Crystals that contain sulfur: search by band gap

Target: a band gap of 2.4 eV ± 0.1 eV, among 10 crystals that contain sulfur. Each band gap is calculated individually with G0W0@PBEsol in VASP 6.6.1. Structure relaxation was done earlier, with r2SCAN+D3(BJ). The mean atomic mass is available for each candidate beforehand:

| candidate | mean atomic mass (u) |
|---|---|
| Ga3InSe3S (P3m1) | 74 |
| WMoTe2S2 (Cm) | 100 |
| Mo4TeSe3S4 (Pm) | 73 |
| HfS2 (CdI2 type) | 81 |
| TiPtS4 (P2/m) | 62 |
| H3C4S (P2_1/c) | 10 |
| SiS2 (CdI2 type) | 31 |
| Ga2SeS (R3m) | 63 |
| ZrHfS4 (P-3m1) | 66 |
| In4Se3S (P3m1) | 91 |

Earlier results for crystals that contain sulfur show that those with a higher mean atomic mass mostly have a smaller band gap. This guides the choice of the next candidate.

For In4Se3S, the first candidate, the calculated band gap is 1.1 eV. That is too low, so a crystal with a lower mean atomic mass comes next: TiPtS4, with a mean atomic mass of 62 u. It gives 1.3 eV. Since the value is too low, we choose SiS2, whose mean atomic mass is lower at 31 u. The result is 2.4 eV. It is the crystal that was looked for, found after three runs.